We search among 13 crystals that contain niobium for one with a formation energy of -0.95 eV/atom within 0.07 eV/atom, computing one candidate at a time with PET-MAD-S 1.6 in UPET 0.3.1.

The following table gives the known mean atomic mass of each candidate:

| candidate | mean atomic mass (u) |
|---|---|
| TaNbCN (P4/mmm) | 75 |
| Nb5C2N3 (R-3m) | 53 |
| Ta3NbWC5 (Imm2) | 88 |
| Hf3Ti2NbN6 (Amm2) | 67 |
| Nb2AlCu (Pmmm) | 69 |
| NbVN2 (P-6m2) | 43 |
| Nb2W2CN3 (P3m1) | 76 |
| Ta3NbC4 (C2/m) | 85 |
| TiNbN2 (P4/nmm) | 42 |
| Zr2Nb3N5 (R-3m) | 53 |
| Ti6NbN7 (R-3m) | 34 |
| HfTaNb2MoC5 (Imm2) | 70 |
| Ta2NbSiC4 (P3m1) | 66 |

Earlier results for crystals that contain niobium show that those with a higher mean atomic mass mostly have a higher formation energy. This guides the choice of the next candidate. We begin with Ta2NbSiC4 and find -0.11 eV/atom. Too high. Next comes TiNbN2, with a lower mean atomic mass of 42 u. We obtain -1.58 eV/atom. Too low. Next comes Nb5C2N3, with a higher mean atomic mass of 53 u. We obtain -0.99 eV/atom. This crystal matches the target of -0.95 eV/atom, and the search stops after three runs.